At what share of Te replaced by Se does the mean nearest-neighbour distance of Bi3SbTe6 (single layer) come to 2.96 Å, within 0.01 Å? Calculations with SevenNet-l3i5 in SevenNet answer this. The available settings are limited to 0, 33.3, 50, 83.3 and 100 %.

The first run, at 100 %, gives 2.87 Å. The first run already used a setting at one end of the range, and its result came out too low. That leaves only the settings on one side, so the next run uses 83.3 %, which gives 2.88 Å. Still short of the target, though closer. Going further, to 50 %, we obtain 2.93 Å. A straight line through the last two runs reaches the target at about 30 %. The nearest setting available is 33.3 %, which gives 2.96 Å. This lies within the tolerance around the target of 2.96 Å, and the search stops after four runs.